For ZnHgTeS (Cm), the share of S replaced by Se is varied until the mean nearest-neighbour distance reaches 2.5903 Å, within 0.0030 Å. Each value comes from PBE in VASP. Runs are restricted to 0, 25, 50, 75 and 100 %, and no other settings can be requested.

At 0 %, the calculation gives 2.5694 Å. 25 % is tried next and gives 2.5802 Å. It was the only direction left, because the first run used an extreme setting and its value was too low. From a linear estimate the target lies at about 48 %. Running at the nearest setting, 50 %, yields 2.5973 Å. Neither 25 % nor 50 % gives a result within the tolerance, although the target 2.5903 Å lies between them and no setting lies in between. Of the two, 50 % is closer, with 2.5973 Å. A linear estimate places the target at about 40 %.

The following table gives every run from this page in the order it was made.

| share replaced (%) | mean nearest-neighbour distance (Å) |
|---|---|
| 0 | 2.5694 |
| 25 | 2.5802 |
| 50 | 2.5973 |